Tuning the work function of Ni2SiGe (Pmn2_1) by thickness of a film with (100) faces

The question is which thickness of a film with (100) faces brings the work function of Ni2SiGe (Pmn2_1) to 4.605 eV, within 0.008 eV. It is answered by PBE calculations carried out with GPAW. Runs are available at 5.1, 6.8, 8.5 and 10.2 Å and at no intermediate or further settings.

Starting at 8.5 Å, the calculated value is 4.669 eV. The result is too high. A second run at 10.2 Å is needed to see the direction of the change and gives 4.674 eV. The value moved away from the target. The next run is therefore at 6.8 Å, on the opposite side, and gives 4.606 eV. This is within the tolerance, so the search ends after three runs.

All runs described above are summarised in the following table in chronological order.

```
thickness (Å),work function (eV)
8.5,4.669
10.2,4.674
6.8,4.606
```